I looked for the strain along [1-100] under uniaxial stress at which Ge2Sb2Te5 (P-3m1) has a band gap of 0.289 eV, within 0.006 eV. The runs used LDA in GPAW. The structures were relaxed first, with rVV10. These calculations used them as they were. We can only run it at -2.4, -1.6, -0.8 and 0 %.

First I tried 0 %. The result was 0.340 eV. My first run was at an end of the range. The value came out too high. That leaves settings on one side only, so I moved to -0.8 %. It gives 0.319 eV. A straight line through the two latest results hits the target near -1.94 %. The nearest setting is -1.6 %, and there the result was 0.290 eV. This lies within the tolerance of the target. The search took three runs.

This table sums up the runs above, in order.

| strain (%) | band gap (eV) |
|---|---|
| 0 | 0.340 |
| -0.8 | 0.319 |
| -1.6 | 0.290 |